Density of NaSrHfNbO6 (F-43m) as a function of biaxial strain in the (001) plane

At which biaxial strain in the (001) plane does the density of NaSrHfNbO6 (F-43m) reach 5.76 g/cm³, within 0.01 g/cm³? Calculations with SevenNet-0+D3(BJ) in SevenNet answer this. The settings available for runs are 0, +1, +2 and +3 %, and no others.

We start at 0 %. The result is 5.94 g/cm³. The value so far is too high. We know that stretching a crystal usually lowers its density. This points to +1 % as the next setting. It gives 5.85 g/cm³. A straight line through the last two runs reaches the target at about +2.0 %. The nearest available setting is +2 %. It gives 5.76 g/cm³. This is within the tolerance of the target, 5.76 g/cm³. The search ends here, after three runs.